Search among crystals that contain titanium for a target Debye temperature

Of 12 crystals that contain titanium, which reaches a Debye temperature of 687.2 K, within 20.0 K? Calculations with PBEsol in the unnamed plane-wave code answer this, one candidate at a time.

Earlier calculations give the mean nearest-neighbour distance for each candidate, as follows.

| candidate | mean nearest-neighbour distance (Å) |
|---|---|
| ZrHfTi2N4 (Pmmm) | 2.1851 |
| Ti4Al3CoCu8 (P4/mmm) | 2.5392 |
| TiAlCu (I4mm) | 2.5858 |
| ZrTi5O6 (P-62m) | 2.0499 |
| TiTaVC3 (Imm2) | 2.1216 |
| ZrTiSi2Ge2 (F222) | 2.6279 |
| Y3TiN4 (Cmmm) | 2.2806 |
| TiSiO4 (F-43m) | 1.6535 |
| TiVC2 (P4/mmm) | 2.0958 |
| Ti4Al5Ag (P4/mmm) | 2.8030 |
| BaTi2PbO6 (Fm-3m) | 2.1359 |
| TiNbB4 (P6/mmm) | 1.9750 |

Earlier results for crystals that contain titanium show that a larger mean nearest-neighbour distance mostly goes with a lower Debye temperature. This guides the choice of candidates.

The first candidate is TiVC2, with a Debye temperature of 984.2 K.

Too high. Next is a crystal with a larger mean nearest-neighbour distance: Ti4Al3CoCu8, at 2.5392 Å. It gives 414.6 K.

The last two results, joined by a straight line, suggest a mean nearest-neighbour distance of about 2.3270 Å. The nearest candidate still available is Y3TiN4 at 2.2806 Å. It gives 681.6 K.

This is within the tolerance, and the search stops at this crystal after three runs.